Finding the pressure at which BeTe (zinc blende) reaches a target Grüneisen parameter

I looked for the pressure that brings the Grüneisen parameter of BeTe (zinc blende) to 0.737, within 0.006, using LDA in Quantum ESPRESSO and trying one setting after another. Runs are possible only at 0, 2, 4 and 6 GPa, so that is the set of settings to choose from.

I started at 0 GPa and got 0.859.

Since the starting run sat at the extreme end of the range and its result was already too high, the search could only move the other way. I tried 2 GPa next and got 0.813.

Drawing a straight line through the last two results puts the target at roughly 5.3 GPa. The closest setting I could use was 6 GPa, and there the result was 0.738.

Since this lies within the tolerance, the search was complete after three runs.